Which strain along [001] under uniaxial stress gives SrC2 (C2/c) the wanted minimum optical phonon frequency

At which strain along [001] under uniaxial stress does the minimum optical phonon frequency of SrC2 (C2/c) reach 65.47 cm⁻¹, within 0.70 cm⁻¹? We answer this with PBE calculations in VASP. The available runs cover -3, -2, -1 and 0 % and no other settings.

We start at −1 % and obtain 55.57 cm⁻¹. This is too low, and one run does not show which way to go. A second run at 0 % gives 51.31 cm⁻¹.

The straight line through the last two results meets the target at roughly −3.3 %. Running at the nearest setting, −3 %, gives 65.86 cm⁻¹. That meets the target of 65.47 cm⁻¹ within the tolerance. The search ends after three runs.